I wanted one of 11 films that contain antimony with a surface energy of 0.766 J/m², within 0.008 J/m². The candidates were calculated one by one with PET-MAD-S 1.6+D3(BJ) in UPET 0.3.1.

Earlier calculations give the following mean nearest-neighbour distance for the candidates:

```
candidate          crystal structure    film  mean nearest-neighbour distance (Å)
AlGa2SbP2(11-20)                P3m1   8.1 Å                                 2.39
Na6BiSb(11-20)                 P-6m2  13.4 Å                                 3.06
Ga2InSbAs2(11-20)               P3m1   6.4 Å                                 2.52
Al2SbP(11-20)                    R3m   8.2 Å                                 2.42
InSb(110)                zinc blende  11.5 Å                                 2.81
Al4BSb5(100)                    Imm2   4.2 Å                                 2.46
Ga2BiSb(110)                   I-42d   8.9 Å                                 2.67
In3SbAsP(11-20)                 P3m1   8.9 Å                                 2.61
AlBSbAs(11-20)                   R3m   5.8 Å                                 2.18
Ga3SbAsP(11-20)                 P3m1   8.2 Å                                 2.42
GaInSbAs(11-20)                  R3m   6.5 Å                                 2.53
```

Earlier results for films that contain antimony show that a larger mean nearest-neighbour distance mostly goes with a lower surface energy, so that's a useful guide for picking the next candidate. Ga3SbAsP(11-20) comes first, at 0.734 J/m². The value falls short, so the search moves to a smaller mean nearest-neighbour distance. AlGa2SbP2(11-20), with 2.39 Å, comes out at 0.763 J/m². AlGa2SbP2(11-20) comes out at 0.763 J/m², which is close enough to 0.766 J/m². The search took two runs.